Finding the pressure at which TiSnPbC (P3m1) reached a chosen mean nearest-neighbour distance

The question was at which pressure TiSnPbC (P3m1) would have a mean nearest-neighbour distance of 2.345 Å, to within 0.003 Å. Calculations with rev-vdW-DF2 in VASP were used to answer it. Calculations could be done only for the settings 0, 2, 4 and 8 GPa, and no values between or beyond these were available.

The first run, at 8 GPa, gave 2.298 Å. At this point the value was too low. From physics, pressure usually brings the atoms closer together. Following this, 2 GPa was run next and gave 2.344 Å. Since this lay within the tolerance, no further runs were needed, and two runs had been made in total.